# Which share of Sn replaced by Ge gives SiSn (zinc blende) the wanted lattice parameter a

Runs with PBE in VASP 6.6.1 determine at which share of Sn replaced by Ge the lattice parameter a of SiSn (zinc blende) equals 5.952 Å, within 0.020 Å. Our setup supports runs at 0, 25, 50, 75 and 100 % only.

The first run, at 100 %, gives 5.596 Å. Because the first run already sits at an extreme setting and its value is too low, the search can only move in one direction. The next run takes 75 % and yields 5.717 Å. A linear estimate from the last two runs puts the target near 26 %. We run at 25 %, the closest available setting, and obtain 5.952 Å. With the result inside the tolerance around the target of 5.952 Å, the search finishes after three runs.